The task: find the pressure at which PbZrO3 (Amm2) has a lattice parameter a of 4.146 Å, to within 0.003 Å. We compute with PET-OMat-S in UPET. Only 0, 1.5, 3 and 6 GPa are available as settings for the runs.

We begin with 3 GPa. The result is 4.133 Å.

The current result is too low. We use the fact that pressure usually shortens the lattice parameters and choose 0 GPa as the next setting. This run gives 4.159 Å.

The last two runs, joined by a straight line, reach the target near 1.5 GPa. The run at 1.5 GPa, the nearest setting, returns 4.146 Å.

We accept this result, since it falls within the tolerance around the target 4.146 Å. The search ends after three runs.

The following table collects the runs in the sequence in which they are carried out.

```
pressure (GPa)  a (Å)
3               4.133
0               4.159
1.5             4.146
```